The target is a maximum gap near the Fermi level of 2.290 eV, within 0.090 eV. The candidates are 9 nitrogen-doped crystals. One candidate at a time is calculated with PBEsol in the unnamed plane-wave code. Earlier calculations provide the change in volume per atom for all candidates. The table gives them.

| candidate | crystal structure | defect | change in volume (%) |
|---|---|---|---|
| ZrO2 | I4_1/amd | N-doped, cell of 30 atoms | 0.573 |
| GaCuW2O8 | P2 | N-doped, cell of 24 atoms | 0.080 |
| KY2CuS4 | Cmcm | N-doped, cell of 32 atoms | -2.552 |
| ZrHf3O8 | Pmm2 | N-doped, cell of 24 atoms | 0.647 |
| ZrSe2 | P2_1/c | N-doped, cell of 24 atoms | -3.195 |
| BaTiO3 | Pmm2 | N-doped, +0.8% biaxial strain in the (100) plane, cell of 40 atoms | 0.383 |
| SiGeO4 | C2 | N-doped, cell of 36 atoms | 0.412 |
| ThHfSi2O8 | I-4m2 | N-doped, cell of 36 atoms | 0.424 |
| Nb2O5 | C2/c | N-doped, cell of 28 atoms | 0.936 |

Among nitrogen-doped crystals, a larger change in volume per atom mostly goes with a larger maximum gap near the Fermi level. This rule comes from earlier results. It is used to pick the next candidate.

The calculation for N-doped ZrHf3O8 comes first. Its maximum gap near the Fermi level is 2.977 eV.

The target is lower. Hence N-doped BaTiO3 is tried, whose change in volume per atom is smaller at 0.383 %. Its value is 1.005 eV.

The last two results, joined by a straight line, suggest a change in volume per atom of about 0.555 %. Among those left, N-doped ZrO2 (0.573 %) is closest, and it gives 2.474 eV.

The value is too high. The search moves to a smaller change in volume per atom. For N-doped SiGeO4, with 0.412 %, the result is 2.278 eV.

The crystal matches the target within the tolerance. No further candidates are needed.